**A wanted density for PbS (rock salt): finding the right strain along [110] under uniaxial stress**

The task is to find the strain along [110] under uniaxial stress at which PbS (rock salt) has a density of 7.314 g/cm³, within 0.006 g/cm³. For this, calculations are made with PBE in GPAW. Runs are restricted to a fixed set of settings, namely 0, +1.5, +3 and +4.5 %.

The first run is made at 0 %, and a value of 7.358 g/cm³ is obtained. The result obtained so far is too high. This can be corrected by using the fact that stretching a crystal usually lowers its density. On that basis +3 % is chosen, giving 7.275 g/cm³. By a linear estimate through the last two points, about +1.6 % would be needed. The run is therefore made at +1.5 %, the nearest available setting, and gives 7.316 g/cm³. The required accuracy has been reached, and the search is finished with three runs.

The runs are collected in the following table in the order in which they were carried out.

```
strain (%)  density (g/cm³)
0                     7.358
3                     7.275
1.5                   7.316
```